Searching among crystals of space group P2_1/c for a prescribed band gap

Among 10 crystals of space group P2_1/c, a crystal with a band gap of 1.11 eV within 0.08 eV is sought. The candidates are calculated one after another with rVV10 in the unnamed code. The following table gives the mean atomic mass of every candidate, which is known in advance.

```
candidate	mean atomic mass (u)
HCCl2	21.0
H2C3S2	14.6
H2SeC4N	17.9
H2C4NO	10.0
ZnH10C10N2F4	11.1
H4C5	7.1
ZnH10C10I4N2	27.1
ZrSe2	83.1
PdN2O6	25.6
ZnSi2H6	14.2
```

In earlier results for crystals of space group P2_1/c, crystals with a higher mean atomic mass were mostly found to have a smaller band gap, and this was taken into account in choosing the next candidate. Calculation of ZrSe2 as the first candidate yields 0.40 eV. The result lies below the target. Accordingly, ZnH10C10I4N2, whose mean atomic mass of 27.1 u is lower, is calculated next and gives 1.09 eV. The target of 1.11 eV is reached within the tolerance, and the search was completed after two runs with this crystal.